Among 9 crystals that contain aluminium, we look for one with a density of 3.127 g/cm³, to within 0.200 g/cm³. Calculations use PBE in VASP, one candidate per run. Below, each candidate appears with its mean atomic mass, which is already known.

```
candidate    structure  mean atomic mass (u)
Rb6AlInO6           Cm                  53.6
LiAlO2        I4_1/amd                  16.5
AlCuW2O8            P2                  48.9
Hf8Al2C3N3        P3m1                  97.5
ScAl3       Cu3Au type                  31.5
Y2MnAlO6           R-3                  35.6
AlGa3AsN3         Amm2                  44.1
Al2GaInSe6       P-3m1                  71.2
TaAl4W            Cmmm                  78.8
```

We choose candidates with one rule in mind: in earlier results for crystals that contain aluminium, those with a higher mean atomic mass mostly had a higher density.

For Rb6AlInO6, the first crystal calculated, the density is 4.071 g/cm³.

That result is too high, so a crystal with a lower mean atomic mass comes next: AlGa3AsN3, whose mean atomic mass is 44.1 u. It gives 5.135 g/cm³.

With AlGa3AsN3, the value moved the wrong way despite the guide, which shows that the mean atomic mass does not decide everything. We carry on. A lower mean atomic mass should bring the value down, so ScAl3 is chosen, with 31.5 u. Its result is 3.020 g/cm³.

That matches the target within the tolerance. This crystal is the one we were looking for.